**Crystals of space group C2/m screened for a target density**

From a set of 15 crystals of space group C2/m, a crystal with a density of 4.4 g/cm³ (tolerance 0.1 g/cm³) is sought. The calculations are carried out with rev-vdW-DF2 in VASP, for one candidate at a time.

Each candidate is listed below with its previously known mean atomic mass.

| candidate | mean atomic mass (u) |
|---|---|
| Nb2PdS6 | 54 |
| Se | 79 |
| NiPbCl4 | 68 |
| MoCl3 | 51 |
| Ca2Si2Te3S3 | 62 |
| Cu3GeO4 | 41 |
| AlSe | 53 |
| Ge2Pb2Se3S3 | 89 |
| MgGeO2 | 32 |
| Si3SnO8 | 28 |
| GaBN2 | 27 |
| CdSnI2Br2 | 107 |
| GeSnBi4Te8 | 146 |
| Sn3Se4S2 | 82 |
| Bi2TeSeS | 131 |

Previous results for crystals of space group C2/m suggest that the density is mostly higher when the mean atomic mass is higher, and the candidates are chosen accordingly. Cu3GeO4 is taken as the starting candidate, and its density is found to be 5.5 g/cm³. Too high, so GaBN2 is tried next, with a lower mean atomic mass of 27 u. Its result is 3.9 g/cm³. A straight line through the last two results puts the target at a mean atomic mass of about 31 u. Among the remaining candidates, MgGeO2 comes nearest, with 32 u, and it gives 4.4 g/cm³. This lies within the tolerance around the target of 4.4 g/cm³, so this crystal is the one sought. The search required three runs.